**Screening crystals that contain zinc for a given minimum direct gap**

Which of 9 crystals that contain zinc has a minimum direct gap of 2.26 eV, within 0.07 eV? The minimum direct gap is calculated for one candidate at a time, with PBE in GPAW 26.7.0. The calculations used structures relaxed beforehand with r2SCAN.

The mean atomic mass of each candidate is already known. It is listed below.

| candidate | structure | mean atomic mass (u) |
|---|---|---|
| ZnS | P4_2/mnm | 48.72 |
| Zn3TeSe2 | P6_3mc | 80.28 |
| Mg3Zn5Te8 | Pm | 88.79 |
| Zn2TeSe | R3m | 84.33 |
| Zn5Te4Se | Imm2 | 91.63 |
| ZnCS3 | R-3c | 34.71 |
| Mg5ZnO6 | P31m | 23.57 |
| Zn3Be2HgS6 | P3m1 | 50.59 |
| ZnCdTe2 | P-4m2 | 108.25 |

Earlier results for crystals that contain zinc show that those with a higher mean atomic mass mostly have a smaller minimum direct gap. This trend guided the choice of candidates.

First, Zn5Te4Se is tried. It gives a minimum direct gap of 1.05 eV. This falls short of the target. ZnS is chosen next, since its mean atomic mass of 48.72 u is lower. The result is 2.29 eV. This crystal is therefore the one sought.